**PbTe (rock salt): finding the right pressure for a target minimum direct gap**

So for PbTe (rock salt), we're looking for the pressure where the minimum direct gap comes out at 1.181 eV, within 0.008 eV. The runs are GLLB-SC, done in GPAW 26.7.0. The geometries here were relaxed with PBEsol first. These calculations used them as they were. The choices are 0, 0.5, 1, 1.5 and 2 GPa. Those are the only settings we can run.

First run: 1 GPa. Result: 1.266 eV. The value is too high. To see which way it moves, we need a second run. At 2 GPa it's 1.186 eV. This one is within the tolerance. So we are finished. It took two runs.